Locating the share of O replaced by N at which ZrSiO4 (I4_1/a) attains a given maximum gap near the Fermi level

At which share of O replaced by N does the maximum gap near the Fermi level of ZrSiO4 (I4_1/a) come to 2.835 eV, to within 0.030 eV? This question is addressed through PBEsol calculations carried out in the unnamed plane-wave code. It should be noted that results can be obtained only at 0, 3.12, 6.25 and 12.5 %.

The initial run was made at 12.5 % and produced 2.706 eV. The starting setting was the most extreme one available. Its value fell short of the target. Settings on the far side do not exist, so the search moved the other way. With 6.25 %, the value is 2.814 eV. The search is therefore complete, having required two runs in total.